### AlN (wurtzite): choosing the biaxial strain in the (0001) plane to reach a target mean nearest-neighbour distance

The target is a mean nearest-neighbour distance of 1.886 Å for AlN (wurtzite), with a tolerance of 0.002 Å. We vary the biaxial strain in the (0001) plane and calculate each setting with PBEsol in GPAW. Keep in mind that calculations can be run only at -2, -1, 0, +1 and +2 %, so the answer has to be one of these settings.

At 0 %, the first calculation gives 1.896 Å. The result so far is too high, and stretching a crystal usually moves its atoms apart. On that basis the search continues with -1 %, which returns 1.885 Å. The result lies within the tolerance, which completes the search after two runs.